The goal is to find which of 10 crystals of three elements has a minimum direct gap of 0.4 eV, within 0.1 eV. The minimum direct gap is calculated with LDA in Elk 10.4.9, one candidate at a time. A relaxation with PBEsol was done first. The calculations here use the resulting structures.

For all candidates, the mean atomic mass is already available. The following table lists it.

```
candidate                   mean atomic mass (u)
KSnAs (P6_3mc)                             77.58
Ag2BrCl (P3m1)                             82.77
Lu2SeO2 (P-3m1)                            92.18
Ge2SnTe3 (P3m1)                           107.80
LaOF (R-3m)                                57.97
SrHfO3 (P4mm)                              62.82
CaHF (half-Heusler)                        20.03
CsCdCl3 (cubic perovskite)                 70.33
NaInSe2 (R-3m)                             73.94
LiRuN (P6_3mc)                             40.67
```

We use a trend to guide the search. For crystals of three elements, earlier results link a higher mean atomic mass to a smaller minimum direct gap in most cases.

I started with CsCdCl3. The calculation gives 2.1 eV. The value lies above the target. A crystal with a higher mean atomic mass is therefore next. This is Lu2SeO2, at 92.18 u. The result is 2.0 eV. This result is too high. So the next candidate should have a higher mean atomic mass. I chose Ge2SnTe3, with a mean atomic mass of 107.80 u. It gives 0.5 eV. The target of 0.4 eV is met within the tolerance. The search over crystals took three runs.